**Finding the share of Si replaced by Sn that gives SiGe (wurtzite) a chosen transverse speed of sound**

The question: at which share of Si replaced by Sn does the transverse speed of sound of SiGe (wurtzite) reach 3.232 km/s, within 0.050 km/s? Calculations with GFN1-xTB in tblite answer it. Runs are available only at 0, 33.3, 66.7 and 83.3 %.

First run: at 33.3 %, the result is 2.744 km/s. We are below the target. To learn the direction, a second run is needed. At 83.3 % it gives 2.183 km/s. The last step made things worse. Going to 0 % instead, on the other side, gives 3.251 km/s. This meets the target within the tolerance. The search took three runs.